Finding the share of Pb replaced by Sn that gives Pb4SeS3 (Pm-3m) the volume per atom I want

To find the share of Pb replaced by Sn at which Pb4SeS3 (Pm-3m) has a volume per atom of 26.762 Å³ (within 0.100 Å³), I ran a series of PBE calculations with GPAW 26.7.0. The choice is restricted to 0, 25, 50, 75 and 100 %, since those are the only settings at which runs can be made.

A first calculation at 100 % comes out at 25.549 Å³. The first run used the setting at the very end of the range, and its result was too low, so the search continued with the settings on the only side left, beginning with 75 %. It gave 26.175 Å³. Following a linear estimate based on the last two runs, the target lies near 52 %. The nearest available choice, 50 %, gives 26.769 Å³. This is close enough to the target of 26.762 Å³, and the search ends after three runs.